## Which of the crystals of space group P-4m2 has the band gap we are after?

We are looking for a crystal with a band gap of 1.56 eV, within 0.10 eV, among 12 crystals of space group P-4m2. The band gap of each candidate is calculated with LDA in PySCF, one by one. For the geometry, an earlier relaxation with PBEsol was used.

Here is the known mean atomic mass for each candidate:

```
candidate   mean atomic mass (u)
GeSiC2                     31.18
AlBN2                      16.45
HgPbTe2                   165.75
GaAlN2                     31.18
Li2CoSe2                   46.15
ZnCdTe2                   108.25
LuTaO4                     69.99
SiSn3                      96.05
YNbO4                      40.97
YAlN2                      35.98
HgCdTe2                   142.05
Al2CuAg2Ir                 87.58
```

The choice is guided by a pattern seen earlier in crystals of space group P-4m2. Those whose mean atomic mass is higher mostly have a smaller band gap.

The first candidate is Li2CoSe2, with a band gap of 0.00 eV. The value lies below the target. A crystal with a lower mean atomic mass should help, so AlBN2 (16.45 u) is next, giving 2.99 eV. That is too high, so the next pick has a higher mean atomic mass: YNbO4, at 40.97 u. It gives 1.59 eV. That settles it: this crystal is the one we were after.